Problem: find a crystal among 13 crystals that contain selenium with a minimum direct gap of 1.725 eV, within 0.100 eV. Method: calculate the minimum direct gap with SCAN in VASP 6.6.1, candidate by candidate. The geometry of each crystal was taken from a previous relaxation with PBEsol. We already know the mean atomic mass of each candidate. The values are these:

\begin{tabular}{lrr}
\hline
candidate & structure & mean atomic mass (u) \\
\hline
CuBiTeSe & R3m & 119.77 \\
Pb4Se3S & I4/mmm & 137.22 \\
CdSnSeS & R3m & 85.54 \\
Zn2SeS & R3m & 60.45 \\
CdPb2Se2S & Immm & 119.47 \\
MgZnCd2Se4 & P222\_1 & 78.80 \\
GaInSeS & Pmn2\_1 & 73.89 \\
Zn7Se2S5 & I-4m2 & 55.42 \\
MgGa2Se2S2 & C2 & 55.12 \\
Li2H2SeO5 & P2\_1 & 17.49 \\
Mg7Se2S5 & I-4m2 & 34.88 \\
CdSe2 & Pa-3 & 90.12 \\
ScZn2Se3F & P-6m2 & 61.66 \\
\hline
\end{tabular}

The choice is guided by earlier results for crystals that contain selenium, in which a higher mean atomic mass mostly comes with a smaller minimum direct gap.

The search starts with Mg7Se2S5, which gives 3.608 eV. Since the value is too high, we choose CdSnSeS, whose mean atomic mass is higher, at 85.54 u. Its result is 0.747 eV. The linear estimate from the last two results is a mean atomic mass of about 68.22 u. Of the crystals left, GaInSeS, at 73.89 u, is nearest, and it gives 1.700 eV. So GaInSeS is the crystal we were looking for. Its value of 1.700 eV meets the target after three runs.